This section determines, by calculation with Stillinger-Weber in LAMMPS, the strain along [11-20] under uniaxial stress that gives Hg2TeS (R3m) a volume per atom of 28.951 Å³ to within 0.010 Å³. At settings other than -0.75, 0, +0.75 and +1.5 %, no runs could be done.

Starting at 0 %, one obtains 29.009 Å³.

The current result is too high, and stretching a crystal usually gives it more volume. This fixes the side on which the next setting is chosen. At -0.75 % the calculation gives 28.949 Å³.

This result is close enough to the target of 28.951 Å³, so the search stops here, after two runs in total.